This search sought the strain along [1-100] under uniaxial stress giving Sn3N4 (P31c) a minimum direct gap of 0.19 eV, within 0.01 eV. All runs used PBEsol with the unnamed plane-wave code. Runs were possible only at -2.4, -1.2, 0, +1.2 and +2.4 %.

The search started at 0 %, which gave 0.31 eV. Since the result was too high and the direction was not yet known, a run at +1.2 % was added. It returned 0.26 eV. From a straight line through the last two points, the target lay at about +2.9 %. A run at the nearest available setting, +2.4 %, returned 0.19 eV. This was within the tolerance, and the search for 0.19 eV ended after three runs.